At which pressure does the lattice parameter a of ScPb2SbO6 (P4/mmm) come to 5.686 Å, within 0.005 Å? Calculations with PBE in the unnamed code answer this. The data set covers 0, 2, 4, 6 and 8 GPa and no intermediate settings.

Starting at 0 GPa gives a value of 5.785 Å. It is known that pressure usually shortens the lattice parameters. With the current value too high, the next setting is 4 GPa, and it gives 5.733 Å. Following a straight line through the last two points, the target should be reached near 7.6 GPa. At 8 GPa, the closest available setting, the result is 5.687 Å. This meets the target: at 8 GPa the value is 5.687 Å, close enough to 5.686 Å, after three runs in all.